To find the strain along [0001] under uniaxial stress for which the density of Ti3Nb2CN4 (R3m) is 6.61 g/cm³ (within 0.01 g/cm³), I ran a series of PBEsol calculations in VASP. Only -2, -1, 0, +1 and +2 % can be used as settings.

Starting at 0 %, I obtain 6.66 g/cm³. I found the value to be too high. As stretching a crystal usually lowers its density, the next setting to try was +1 %, and it gave 6.64 g/cm³. Drawing a straight line through the two most recent results puts the target at roughly +2.5 %. The nearest setting I can use is +2 %. It gives 6.61 g/cm³. This is within the tolerance of the target, so I stopped the search here.